# The volume per atom of NaTmO2 (I4_1/amd) as a function of biaxial strain in the (001) plane

At which biaxial strain in the (001) plane does NaTmO2 (I4_1/amd) have a volume per atom of 13.342 Å³, within 0.040 Å³? Calculations with PBE in VASP provide the answer. Runs exist for -3, -1.5, 0, +1.5 and +3 % and for no other settings, so the question has to be answered on this grid.

The search begins at 0 %, where the value is 13.525 Å³. Our current result is too high. We know from physics that stretching a crystal usually gives it more volume. This points to −1.5 % as the next setting, and the calculation gives 13.358 Å³. This result is close enough to the target of 13.342 Å³, and the search stops after two runs.